Search over biaxial strain in the (110) plane for the density of FeNi (P4/mmm)

The biaxial strain in the (110) plane at which FeNi (P4/mmm) has a density of 9.076 g/cm³ (tolerance 0.009 g/cm³) is determined from a series of LDA calculations with VASP 6.6.1. Calculations are available only at 0, +1, +2 and +3 %.

Run 1: 0 %, result 9.203 g/cm³.

It is known that stretching a crystal usually lowers its density. As the value so far is too high, the search continued with +1 %. The result was 9.139 g/cm³.

A straight line through the last two results puts the target near +2.0 %. At +2 %, the nearest setting available, the value is 9.081 g/cm³.

This is within the tolerance of the target, and the search ends.